### Finding the biaxial strain in the (100) plane that gives SiGeO4 (P-42_1m) a target band gap

The question is which biaxial strain in the (100) plane brings the band gap of SiGeO4 (P-42_1m) to 5.11 eV within 0.03 eV. I calculate this with HSE06@PBE in GPAW 26.7.0. All structures come from an earlier relaxation with PBEsol. Runs were possible only at -1.6, -0.8, 0, +0.8 and +1.6 %, so the answer is limited to these settings.

At 0 %, the first result is 4.96 eV. The result lies below the target, but the direction is not yet clear from one run, so I try +1.6 %. That gives 4.65 eV. A linear estimate from the last two runs puts the target near -0.77 %, so I run at -0.8 %, the closest available setting. It gives 5.13 eV. That is close enough to 5.11 eV: -0.8 % gives 5.13 eV. I needed three runs.